Goal: the biaxial strain in the (001) plane at which the minimum direct gap of GePb5O8 (P-1) reaches 3.331 eV, within 0.010 eV. Calculations with HSE06 in VASP answer this. All calculations use structures relaxed with r2SCAN+rVV10. At present, runs can be done only at -2, -1, 0, +1 and +2 %.

Run 1 at 0 % gives 3.433 eV.

This is too high, and one run does not show which way to go, so a second run follows at +1 %. It gives 3.378 eV.

A linear estimate from the last two runs puts the target near +1.9 %. We run at +2 %, the closest available setting, and get 3.304 eV.

The target of 3.331 eV lies between the results for +1 % and +2 %, which are neighbouring settings, but neither result is within tolerance. The closest is +2 %, with 3.304 eV. A straight line between the two results reaches the target at about +1.6 %.